## Finding the biaxial strain in its plane that gives BiSb3Te6 (single layer) a chosen film height

The question is this. At which biaxial strain in its plane does the film height of BiSb3Te6 (single layer) reach 7.329 Å, within 0.010 Å? We answer it with calculations using PBEsol in VASP. The choice is restricted. Runs are possible at 0, +1, +2 and +3 %, and not at values in between.

Our first run is at +3 %. It yields 7.181 Å.

The opening run, at one extreme of the settings, fell short of the target. Because of this, only settings on one side are left. We try +1 % next and obtain 7.335 Å.

That value is near enough to the target, so we stop after two runs.